Runs with PBE+D3(BJ) in VASP 6.6.1 were made to find the strain along [001] under uniaxial stress at which Zr2HfTaSe8 (P2/m) had a volume per atom of 22.60 Å³, within 0.03 Å³. Runs were possible only at the following settings: -3.6, -2.4, -1.2 and 0 %.

At -2.4 %, the first run gave 22.82 Å³.

At this point the result was too high. It is known that stretching a crystal usually gives it more volume. The search therefore moved to -3.6 %, which gave 22.60 Å³.

This value was accepted as within the tolerance, which ended the search.